**Matching a target band gap among crystals that contain tin**

The search looked for a band gap of 1.940 eV, within 0.080 eV, among 10 crystals that contain tin. Each candidate was calculated in turn in VASP at the TPSS level. Earlier calculations had given the volume per atom for each candidate, listed in the table below.

| candidate | volume per atom (Å³) |
|---|---|
| ZnSnN2 (R-3m) | 11.437 |
| Ge7Sn (Cm) | 25.185 |
| ZnSnN2 (P3m1) | 13.946 |
| LaTiAlSnO6 (F-43m) | 11.472 |
| PdSn (Pnma) | 19.199 |
| SiGe2SnO8 (Imm2) | 9.927 |
| Mg6SiSn2 (Immm) | 24.589 |
| MgSn2TeO6 (Fm-3m) | 12.553 |
| Si7Sn (P-43m) | 21.901 |
| Ca3SnO (Pm-3m) | 22.605 |

For crystals that contain tin, earlier results indicated that the band gap was mostly smaller where the volume per atom was larger. This rule guided the search. The first candidate was Mg6SiSn2, whose band gap came out as 0.000 eV. To raise the value, LaTiAlSnO6 was calculated next, its volume per atom being 11.472 Å³ and thus smaller. The result was 1.972 eV. This crystal matched the target of 1.940 eV, and the search was ended after two runs.